For HfRhGe (P-62m), the goal is a density of states near the Fermi level of 0.496 states/eV per atom, with a tolerance of 0.006 states/eV per atom. The setting to vary is the biaxial strain in the (0001) plane, and each run is an r2SCAN calculation in GPAW. The available runs cover -3, -2, -1 and 0 % and nothing in between.

At 0 %, the first calculation yields 0.576 states/eV per atom.

An extreme setting was tried first, and the result was too high. The settings on the far side of it do not exist, so the search turns to -2 %. This run gives 0.496 states/eV per atom. This lies close enough to the target to end the search.